Goal: find the pressure at which TiS2 (rutile) has a mean nearest-neighbour distance of 2.349 Å (±0.001 Å). All runs used r2SCAN in the unnamed plane-wave code. Runs are only available at 0, 2, 4 and 6 GPa.

A first run at 0 GPa gives 2.369 Å. Since pressure usually brings the atoms closer together and the value so far is too high, 2 GPa is the next setting to try. It gives 2.359 Å. Drawing a straight line through the last two results gives about 4.0 GPa. At 4 GPa, the closest setting, the result is 2.349 Å. That is within the tolerance, so the search stops here.